The task: among 12 crystals that contain antimony, find one with a band gap of 4.2 eV, within 0.1 eV. Each candidate takes an HSE06 calculation in VASP 6.6.1, run one after another. The structures themselves were relaxed with r2SCAN, not with the method used for the values. Here are the candidates with their known mean atomic mass:

```
candidate,mean atomic mass (u)
Al4Sb3As (R3m),68.52
In4SbAs3 (P-43m),100.73
In5Sb2P3 (Cm),91.05
BaMnSbF (P4/nmm),83.26
AlIn2SbAs2 (I-4m2),88.04
Cd3Sb2 (Pn-3m),116.15
InSb (P4/mmm),118.29
Li3SbO4 (P-43n),25.82
MgCuSb (P6_3/mmc),69.87
Sb2SeO2 (I4/mmm),70.90
Al5Sb2As3 (Imm2),60.32
AlGaIn2Sb3As (Amm2),95.82
```

For crystals that contain antimony, earlier results suggest that the band gap is mostly smaller when the mean atomic mass is higher. We let this guide the search.

1. The calculation for In4SbAs3, the first candidate, gives 0.2 eV.
2. This lies below the target. A crystal with a lower mean atomic mass comes next, namely Li3SbO4 (25.82 u), and the result is 4.2 eV.

That is close enough to the target of 4.2 eV, so this crystal is the answer.